The task is to find the biaxial strain in the (001) plane that brings the strain normal to the plane of FeNi (P4/mmm) to -1.001 %, within 0.100 %. Each run is a calculation with PBE in GPAW 26.7.0. Only the settings -1, -0.5, +0.5 and +1 % are available for the calculations.

A first calculation at -0.5 % yields 0.491 %.

Physics helps here: a crystal that is stretched in a plane usually gets thinner across it. The current value is too high. So we move to +0.5 %. Its result is -0.498 %.

A straight line through the last two runs reaches the target at about +1.01 %. The nearest available setting is +1 %. It gives -0.995 %.

This is within the tolerance. The search ends here.